**ZrSiS (P4/nmm): finding the biaxial strain in the (110) plane that gives the wanted maximum zone-centre phonon frequency without LO shift**

For ZrSiS (P4/nmm), at which biaxial strain in the (110) plane does the maximum zone-centre phonon frequency without LO shift come to 369 cm⁻¹ within 3 cm⁻¹? This is settled by r2SCAN calculations in GPAW 26.7.0. Runs can only be done at -3, -2, -1 and 0 %. Nothing in between is available.

We begin at 0 %, which gives 352 cm⁻¹.

As the opening run used the end-most setting and the result was too low, the search can only go one way from here. -1 % gave 371 cm⁻¹.

That is near enough to 369 cm⁻¹. Search finished after two runs.